The question is which pressure brings the band gap of Tl6SiGeF14 (Cmmm) to 3.87 eV, within 0.01 eV. Calculations with LAK in VASP answer it. All crystal structures come from an earlier relaxation with r2SCAN. The set of possible settings is limited to 0, 1.5, 3, 4.5 and 6 GPa.

First setting: 0 GPa. Result: 3.96 eV. The first setting lay at the edge of the range. The resulting value was too high. The search could only continue in one direction. It continued with 3 GPa. The value there is 3.90 eV.

A straight line through the last two runs reaches the target near 4.5 GPa. The nearest available setting is 4.5 GPa. It gives 3.87 eV. The result lies within the tolerance. No further runs are needed.